We look for the biaxial strain in the (111) plane at which the phonon-limited electron mobility at 300 K of AlSb (zinc blende) reaches 307.06 cm²/(V s), within 20.00 cm²/(V s), and answer this with r2SCAN calculations in VASP 6.6.1. Mobilities combine HSE06 bands (VASP) with GGA electron–phonon couplings (Quantum ESPRESSO). We restrict the search to -2, -1, 0 and +2 %, since the setup allows runs at these settings only.

At 0 %, the first calculation yields 362.51 cm²/(V s). Since the value is too high and one point gives no direction, we make a second run at −2 %. It yields 257.19 cm²/(V s). A straight line through the last two runs reaches the target at about −1.1 %. The nearest available setting is −1 %, and it gives 306.26 cm²/(V s). The result matches 307.06 cm²/(V s) within the tolerance, and the search stops after three runs.

All runs so far appear in the following table in the order in which they were made.

| strain (%) | electron mobility at 300 K (cm²/(V s)) |
|---|---|
| 0 | 362.51 |
| −2 | 257.19 |
| −1 | 306.26 |